For AlN (wurtzite), the biaxial strain in the (0001) plane is varied until the basal-plane lattice thermal conductivity at 300 K reaches 322 W/(m K) within 6 W/(m K). Each run is a PBEsol calculation in VASP. At present, the runs are limited to -2, -1, 0, +1 and +2 %.

The search opens with a run at +2 %, which gives 262 W/(m K).

Starting from an end of the range produced a value that was too low, so all remaining candidates lie on one side. Next in line is +1 %, with a result of 293 W/(m K).

The last two runs, joined by a straight line, point to about +0.1 %. The nearest setting available is 0 %, and it gives 324 W/(m K).

Since this lies within the tolerance of the target, no further runs are needed.

The table below lists every run described above, in the order in which they were made.

| strain (%) | basal-plane lattice thermal conductivity at 300 K (W/(m K)) |
|---|---|
| 2 | 262 |
| 1 | 293 |
| 0 | 324 |